The objective was a density of 6.61 g/cm³ (tolerance 0.01 g/cm³) for Ba2TiSnO6 (P4/mmm), adjusted through the biaxial strain in the (100) plane. Runs were done in ABINIT with PBEsol. Only the settings -1, 0, +1 and +2 % were available for runs.

The search started at 0 %, which gave 6.70 g/cm³. It was known that stretching a crystal usually lowers its density. As the current value was too high, the search moved to +2 %, which gave 6.52 g/cm³. A straight-line estimate through the last two results gave roughly +1.0 %. Rounded to the nearest available setting, +1 %, this yielded 6.61 g/cm³. The result met the target of 6.61 g/cm³ within the tolerance, so no further runs were made.

All runs from the steps above were collected in the table below, earliest first.

| strain (%) | density (g/cm³) |
|---|---|
| 0 | 6.70 |
| 2 | 6.52 |
| 1 | 6.61 |